Finding the strain along [100] under uniaxial stress that gives InCd3 (Immm) the mean nearest-neighbour distance we want

For InCd3 (Immm), we look for the strain along [100] under uniaxial stress that brings the mean nearest-neighbour distance to 2.971 Å, within 0.005 Å. Each run uses PBE+D3(BJ) in CP2K 2026.2. Here the calculations cover -1.6, -0.8, 0, +0.8 and +1.6 % and no other settings.

The first run, at -0.8 %, gives 2.948 Å.

Right now we are too low. Here the physics helps: stretching a crystal usually moves its atoms apart. That points us to +0.8 %, which gives 2.995 Å.

A straight line through our last two results says about -0.02 %. We pick 0 %, the setting nearest to it, and get 2.972 Å.

Close enough: the result sits within the tolerance, so the search ends here.